The task is to find a crystal among 13 crystals that contain zirconium whose band gap is 0.444 eV. A deviation of 0.100 eV is allowed. We calculate one candidate after another with LDA in PySCF 2.15.1. The structures used here come from an earlier relaxation with PBE+D3(BJ).

For all candidates, the mean atomic mass is known in advance. It is listed below.

```
candidate  structure  mean atomic mass (u)
ZrSnSe2S2         Pm                    72
ZrTiI2N2        Pmm2                    70
ZrBr4           P2/c                    82
ZrMo2O8        P-3m1                    37
ZrHfCl8           P2                    55
ZrSe2       P6_3/mmc                    83
ZrHf2S6        P-3m1                    71
ZrS2       CdI2 type                    52
ZrMoS4         P-6m2                    53
Zr2SeS3         P3m1                    60
ZrSe2      CdI2 type                    83
ZrTe2      CdI2 type                   115
ZrSnS4          P3m1                    56
```

The choice is guided by earlier results for crystals that contain zirconium. In those, the mean atomic mass and the band gap mostly move in opposite directions. A higher mean atomic mass therefore points to a smaller band gap.

The first calculation is for ZrTe2. It gives 0.000 eV. This is too low. So we pick a crystal with a lower mean atomic mass: ZrSe2 (CdI2 type), with 83 u. It gives 0.000 eV. The last result is too low. We therefore try ZrSnSe2S2, whose mean atomic mass of 72 u is lower. This gives 0.000 eV. Too low. We move to a lower mean atomic mass and choose Zr2SeS3 (60 u). The result is 0.355 eV. The value agrees with 0.444 eV within the tolerance. So this crystal is the one we wanted.